This memo records a search for the strain along [010] under uniaxial stress at which Y2ScAlN4 (C2/m) reaches a minimum direct gap of 1.202 eV, give or take 0.005 eV. All runs use PBEsol in VASP. Runs are available only at -1, 0, +1 and +2 %.

Starting point: 0 %, with a result of 1.135 eV.
Too low. A single run gives no direction, so I added a run at +2 % and got 1.200 eV.
That meets the target within tolerance. I ended the search after two runs.